The strain along [1-100] under uniaxial stress at which the transverse strain of ZnCuO2 (P3m1) reaches 0.413 %, within 0.080 %, was sought by calculations at the PET-OMat-S level with UPET 0.3.1. For this search, computations are limited to the settings -2, -1, +1 and +2 %.

The search was started at −2 %. The result was 0.768 %. A value that is too high has been obtained up to this point. Since a crystal that is stretched in one direction usually shrinks across it, the setting +1 % is selected next, and the result is −0.364 %.

According to a straight line through the last two runs, the target lies at about −1.1 %. The closest setting available, −1 %, gave 0.383 %. The target of 0.413 % is thus met within the tolerance, and the search is ended after three runs.

The complete sequence of runs is given in the following table.

```
strain (%)  transverse strain (%)
−2                          0.768
1                          −0.364
−1                          0.383
```